This memo covers a search through 12 crystals that contain silicon for a minimum direct gap of 3.62 eV, with a tolerance of 0.20 eV. I run r2SCAN calculations in VASP on one candidate at a time. For each candidate, the formation energy is known from earlier calculations:

| candidate | structure | formation energy (eV/atom) |
|---|---|---|
| Si2Ge | Imm2 | 0.011 |
| ZrSi5Ge2C4 | R3 | −0.013 |
| SiGe2Sn | I-42d | 0.039 |
| Si3GeO8 | P1 | −2.680 |
| Si4Ge11Sn | Pm | 0.044 |
| Si5SnN8 | Pm | −0.981 |
| CdSiAs2 | I-42d | −0.204 |
| SiGe2 | C2/c | 0.009 |
| CdAg2SiTe4 | I-4 | −0.228 |
| ZrHf2SiO8 | P-42m | −3.634 |
| Si3SnO8 | C2 | −2.644 |
| HfSiO4 | Imm2 | −3.299 |

Earlier results for crystals that contain silicon show that those with a higher formation energy mostly have a smaller minimum direct gap. This relation guides the choice among the candidates. The first calculation, for CdAg2SiTe4, gives a minimum direct gap of 0.99 eV. The value lies below the target, which points to a lower formation energy. The next candidate is Si3GeO8, with −2.680 eV/atom, and it yields 5.81 eV. Since the result is above the target, I picked a crystal with a higher formation energy: Si5SnN8, at −0.981 eV/atom. It gives 3.72 eV. That settles it: Si5SnN8 gives 3.72 eV, which meets the target. Total: three runs.